### Locating a target value of shear modulus among crystals that contain indium

Which of 10 crystals that contain indium has a shear modulus of 97.8 GPa within 3.0 GPa? To answer this, candidates were calculated one after another using PET-OMat-S+D3(BJ) as implemented in UPET. Earlier calculations provide the volume per atom for every candidate. These values are collected in the following table.

```
candidate     structure  volume per atom (Å³)
AlGaInB3P3N3         P3                 12.24
Sr2AlIn3S8           Pm                 24.80
Y2InN3             Immm                 13.88
GaInSe3             R3m                 25.39
Ga4InSbAs4          R3m                 25.24
Ga4In3Sb7           R3m                 31.47
Sc9Al2InN12        C2/m                 10.85
InBiSb6Te12          Pm                 31.78
ScGaInN3           P2_1                 13.73
YAlInN3            P2_1                 14.23
```

For crystals that contain indium, earlier calculations indicate that the shear modulus is mostly lower where the volume per atom is larger. This relation informed the order in which candidates were examined.

The calculation for YAlInN3, the first candidate, gives 52.8 GPa.

Being below the target, this result points to a smaller volume per atom. Sc9Al2InN12, with 10.85 Å³, was therefore calculated next and gives 148.3 GPa.

The last two results, connected by a straight line, point to a volume per atom of around 12.64 Å³. Of those remaining, AlGaInB3P3N3 lies nearest at 12.24 Å³ and yields 96.8 GPa.

This crystal meets the requirement, and no further candidates were examined.